Among 12 point defects in crystals that contain nitrogen, we seek one with a change in volume per atom of -1.6 %, allowing a deviation of 0.2 %. Each candidate is calculated separately with r2SCAN+D3(BJ), using the unnamed plane-wave code.

For each candidate, the distance to the site's neighbours is already available from earlier calculations and is collected in the table that follows.

```
candidate     crystal structure                                                                defect  mean distance to neighbours (Å)
Mg2InSbN4                Pmn2_1                                            Ge-doped, cell of 32 atoms                           1.8703
YSc2In2N5                   R3m                                            Ti-doped, cell of 40 atoms                           2.2214
Y2Sc2InN5                  C2/m                                             C-doped, cell of 30 atoms                           2.3909
Al3GaP2N2                  P3m1                                            In-doped, cell of 32 atoms                           2.2028
TiTaCN                      R3m                                            Bi-doped, cell of 52 atoms                           2.3176
YSc3AlN5                    R3m                                             C-doped, cell of 30 atoms                           2.3344
ZrZnN2                     P3m1                                             P-doped, cell of 36 atoms                           2.4643
YSc2InN4                  I-4m2  Ge-doped, −0.75% biaxial strain in the (001) plane, cell of 40 atoms                           2.2832
Zn3N2                      Ia-3                                            In-doped, cell of 40 atoms                           2.1803
ScAlGa2In2N6                 Cm                                             C-doped, cell of 36 atoms                           2.1416
Zr2Hf2NbN5                  R3m                                             P-doped, cell of 40 atoms                           2.4499
Hf3Ge3N8                   Imm2                                             C-doped, cell of 28 atoms                           2.1484
```

Earlier results for point defects in crystals that contain nitrogen show that those with a larger distance to the site's neighbours mostly have a larger change in volume per atom, and this guided the choice of candidates.

1. Calculating Ge-doped YSc2InN4 first yields a change in volume per atom of 0.0 %.
2. To bring the value down, the search turns to C-doped ScAlGa2In2N6, which has a smaller distance to the site's neighbours of 2.1416 Å. Its result is 0.6 %.
3. The result for C-doped ScAlGa2In2N6 moved away from the target, against the rule of thumb, which shows that the distance to the site's neighbours is not all that matters. The search continues from here. Being above the target, this calls for a smaller distance to the site's neighbours. The next candidate is therefore Ge-doped Mg2InSbN4, whose distance to the site's neighbours of 1.8703 Å leads to -1.5 %.

This crystal is therefore the one the search was looking for, found after three runs.